We search 8 crystals of two elements for one whose maximum zone-centre phonon frequency without LO shift equals 582 cm⁻¹ within 30 cm⁻¹. Each candidate requires a calculation with HSE12s, carried out in the unnamed code. The following table gives the mean nearest-neighbour distance of the candidates, as obtained in earlier calculations.

| candidate | structure | mean nearest-neighbour distance (Å) |
|---|---|---|
| TiIr3 | Cu3Au type | 2.7050 |
| TiNi3 | Cu3Au type | 2.5128 |
| TiAl3 | Cu3Au type | 2.7953 |
| Rh7Sn | Fm-3m | 2.7076 |
| VO2 | P4_2/mnm | 1.8969 |
| GeO2 | rutile | 1.8612 |
| GaCu7 | Fm-3m | 2.5997 |
| Hf2Ni | I4/mcm | 2.7006 |

Since earlier results for crystals of two elements show that a larger mean nearest-neighbour distance mostly comes with a lower maximum zone-centre phonon frequency without LO shift, the candidates are chosen with this in mind.

We begin with GeO2, which gives 899 cm⁻¹. This is too high, so a crystal with a larger mean nearest-neighbour distance is chosen next: GaCu7, with a mean nearest-neighbour distance of 2.5997 Å. It gives 227 cm⁻¹. This is too low, so a crystal with a smaller mean nearest-neighbour distance is chosen next: VO2, with a mean nearest-neighbour distance of 1.8969 Å. It gives 846 cm⁻¹. The value is above the target, which points to a larger mean nearest-neighbour distance. Accordingly, TiNi3 (mean nearest-neighbour distance 2.5128 Å) is calculated and gives 277 cm⁻¹. The search is therefore concluded without a crystal that meets the target of 582 cm⁻¹. On the evidence collected and by the search rule, the mean nearest-neighbour distance of the wanted crystal should lie between 1.8969 Å and 2.5128 Å. No candidate that has not yet been computed lies in this range. Of the crystals examined, VO2 came closest, with 846 cm⁻¹.